Among 12 crystals of space group P4/mmm, one with a density of 3.68 g/cm³ (tolerance 0.40 g/cm³) is sought. The density is calculated candidate by candidate using PET-MAD-S 1.6 in UPET. The candidates are listed below with their mean atomic mass, which is already known.

```
candidate  mean atomic mass (u)
CuPt                      129.3
BaSrH4                     38.2
K2ZrWSe6                   82.7
Pb2TeS                    143.5
Ba2TaInO6                  66.6
CaSn2PbO6                  58.1
MoS2O9                     25.3
CdPbTe2                   143.7
ZrMoC2                     52.8
Hf2MnCo                   117.7
TiTaMo6                   100.6
GaPb2SbO6                  70.2
```

Earlier results for crystals of space group P4/mmm show that those with a higher mean atomic mass mostly have a higher density, which guides the choice of candidate.

The search starts with Hf2MnCo, which gives 12.70 g/cm³.

Since this lies above the target, the next candidate is MoS2O9, with a lower mean atomic mass of 25.3 u. It gives 3.80 g/cm³.

That matches the target of 3.68 g/cm³, and the search stops after two runs.